We want the thickness of a film with (10-10) faces that brings the band gap of GaAs (wurtzite) to 1.00 eV. A deviation of up to 0.04 eV is accepted. The runs use PBE, in VASP. The calculations used structures already relaxed with a different method, PBEsol. The available settings are 3.5, 6.9, 10.4 and 13.9 Å. No others can be run.

The first run is at 3.5 Å. It gives 1.71 eV. The first setting was the outermost one available. Its value was too high. So the remaining choices all lie on one side. We try 10.4 Å next and obtain 0.98 eV. This meets the target of 1.00 eV. We stop here.